Calculations with PBEsol in the unnamed plane-wave code are used to find the biaxial strain in the (110) plane that brings the density of GaN (zinc blende) to 6.153 g/cm³, within 0.020 g/cm³. Calculations are available only at the following settings: -1.2, 0, +1.2 and +2.4 %.

The search begins at 0 %, with a result of 6.111 g/cm³. Because stretching a crystal usually lowers its density and the value so far is too low, −1.2 % is the setting to try next. It gives 6.216 g/cm³. The search ends without a setting that meets the target. The settings −1.2 % and 0 % are adjacent, and their results enclose 6.153 g/cm³, yet both lie outside the tolerance. Of the two, 0 % comes closest with 6.111 g/cm³. Interpolating linearly gives about −0.5 %.